Progress on screening crystals that contain tungsten by maximum zone-centre phonon frequency without LO shift

Among 14 crystals that contain tungsten, we are looking for a maximum zone-centre phonon frequency without LO shift of 330.64 cm⁻¹, within 20.00 cm⁻¹, calculating one candidate after another with MACE-MPA-0 in MACE.

From previous calculations we know the volume per atom for every candidate. Here they are:

```
candidate   structure  volume per atom (Å³)
TaNbWC3          P3m1                11.040
Ti3CrW2N6         P-6                10.193
TaNi3CuW          R3m                12.692
Mn2W         P6_3/mmc                12.525
TaNiWMo         F-43m                15.163
TaReWAsP2          Cm                14.944
NbW2            P-3m1                16.703
VW2Si5Ge           Cm                13.529
Ag2W3            Fmmm                16.756
Nb3Ir4WSi4         Pm                14.718
NbV2WO8          Pmmm                11.598
NbCrWN3          P3m1                 9.887
WGeC2             R3m                12.437
NbW2Si6          C222                13.760
```

Previous calculations on crystals that contain tungsten show a pattern: where the volume per atom is larger, the maximum zone-centre phonon frequency without LO shift is mostly lower. This steers our choice. First up is Ti3CrW2N6, with a maximum zone-centre phonon frequency without LO shift of 541.15 cm⁻¹. The value is too high, so we went for TaNi3CuW, which has a larger volume per atom of 12.692 Å³. It gives 387.40 cm⁻¹. Going by a linear estimate from the last two results, the target lies at a volume per atom of about 13.615 Å³. The best match left is VW2Si5Ge at 13.529 Å³, giving 385.56 cm⁻¹. The result is above the target, so the next pick has a larger volume per atom. That is Nb3Ir4WSi4, with 14.718 Å³, and it gives 396.49 cm⁻¹. With Nb3Ir4WSi4, the value went the wrong way. So the volume per atom is only part of the picture, and we continue. To bring the value down to the target, we chose a crystal with a larger volume per atom, namely TaNiWMo at 15.163 Å³. The result is 187.31 cm⁻¹. A linear estimate from the last two results points to a volume per atom near 14.858 Å³. The nearest remaining candidate is TaReWAsP2 (14.944 Å³), which gives 344.26 cm⁻¹. That matches the target of 330.64 cm⁻¹, so this crystal is our answer and the search is done.